One candidate at a time, r2SCAN+rVV10 runs in VASP look for a crystal among 8 point defects in crystals that contain silicon with a maximum gap near the Fermi level of 1.4 eV, within 0.1 eV.

The table lists the change in volume per atom of each candidate, as known from earlier calculations.

| candidate | crystal structure | defect | change in volume (%) |
|---|---|---|---|
| ZnSiN2 | Pna2_1 | 25% Ga | 3.3 |
| NaLiSi2Ge2N6 | Cm | 16.7% C | 2.5 |
| CuSiO3 | Pmma | Ag-doped, cell of 40 atoms | 1.8 |
| Si3Ge4Sn | P-43m | Ga-doped, cell of 32 atoms | -1.5 |
| TiSi6C7 | R3m | 5.56% Al | 0.8 |
| Si4SnC5 | Cm | P-doped, cell of 30 atoms | 3.5 |
| Si5Ge3 | Cmm2 | 10% Ga | 0.9 |
| La2SiO5 | P2_1/c | Sb-doped, cell of 32 atoms | 3.2 |

Since a larger change in volume per atom has mostly meant a larger maximum gap near the Fermi level for point defects in crystals that contain silicon in earlier results, the next candidate is picked by its change in volume per atom.

1. The search starts with Si5Ge3 with 10% Ga, which gives 0.3 eV.
2. The result is too low. Next comes NaLiSi2Ge2N6 with 16.7% C, whose change in volume per atom is larger (2.5 %). It gives 2.4 eV.
3. From the last two results, a straight line points to a change in volume per atom near 1.7 %. Ag-doped CuSiO3 is nearest among those left, with 1.8 %, and gives 1.4 eV.

The result meets the target of 1.4 eV, which ends the search with this crystal.